We want to find the biaxial strain in the (100) plane at which Ti3SiSe8 (C2/m) has a mean nearest-neighbour distance of 2.464 Å, give or take 0.001 Å. To get there, we run PBEsol in VASP 6.6.1. Keep in mind that the choices are -2.4, -1.6, -0.8 and 0 %. We can't do a run at any other setting.

Our first run is at -1.6 %, and it comes out at 2.469 Å.
So far the result is too high. The physics helps here: stretching a crystal usually moves its atoms apart. Following that, we pick -2.4 %, which comes out at 2.464 Å.
So we're within the tolerance, and that ends the search.